Adjusting the pressure to reach a target lattice parameter a in Sn (diamond)

I looked for the pressure at which Sn (diamond) has a lattice parameter a of 6.3719 Å, allowing 0.0100 Å either way, using LDA in SIESTA. As it stands, we can compute results at 0, 2, 4 and 6 GPa and at no other settings.

The calculation at 0 GPa, the first of the series, gave 6.4984 Å. With the result too high, I relied on the fact that pressure usually shortens the lattice parameters. That points towards 4 GPa, which gave 6.3392 Å. As the runs at 0 GPa and 4 GPa lie on either side of the target, the next run was at 2 GPa, between them, giving 6.4111 Å. Neither 2 GPa nor 4 GPa gives a result within the tolerance, although these two settings are neighbours and their results lie on either side of 6.3719 Å. Of the two, 4 GPa comes closest with 6.3392 Å. Interpolating linearly between them would put 6.3719 Å at about 3.1 GPa.